Using Quantum ESPRESSO with PBEsol, we searched for the strain along [001] under uniaxial stress that brought the uniaxial stress of HfSi2GeSn2N8 (Cm) to 4.8 GPa, within a tolerance of 0.5 GPa. Only the settings -1.6, -0.8, +0.8 and +1.6 % were available for the calculations.

We started at -0.8 % and obtained -2.8 GPa.
The next step followed from the fact that more stretching needs more tensile stress. Given that the value so far was too low, +1.6 % was evaluated and produced 5.0 GPa.
The target of 4.8 GPa was thus met within the tolerance, and no further runs were made.
Interpolation between the runs indicated that exactly 4.8 GPa would be reached at about +1.538 %.